We seek the biaxial strain in the (0001) plane at which WSe2 (P6_3/mmc) has a volume per atom of 19.41 Å³, within 0.04 Å³. The calculations use PBE+D3(BJ) in VASP 6.6.1. We can run the calculation at -2.25, -1.5, -0.75 and 0 %, and at no other setting.

The search begins at −0.75 %. This gives 19.63 Å³. The value so far is too high. We know that stretching a crystal usually gives it more volume. The next setting is therefore −2.25 %. It gives 19.16 Å³. A straight line through the last two runs reaches the target at about −1.45 %. The nearest available setting is −1.5 %. It gives 19.39 Å³. That lies within the tolerance. The search took three runs.